We want the lattice parameter c of BN (Fmm2) to be 4.660 Å, within 0.060 Å. The question is which share of N replaced by P gives this. Calculations with rev-vdW-DF2 in Quantum ESPRESSO answer it. The runs can be done at 0, 25, 50, 75 and 100 %. No other settings are possible.

Start with 100 %. The calculation returns 5.559 Å. Since the first run sits at the end of the range and gives a value that is too high, only one direction is open. We try 50 %. This gives 5.050 Å.

A linear estimate from the last two runs gives about 12 %. The nearest available setting is 0 %. There we get 4.347 Å. Draw a straight line through the last two results. It meets the target near 22 %. We run at 25 %, the closest setting. The result is 4.658 Å. This is within the tolerance, so the search ends.

Here are the runs from this exercise, listed in the order they were made.

```
share replaced (%)  c (Å)
100                 5.559
50                  5.050
0                   4.347
25                  4.658
```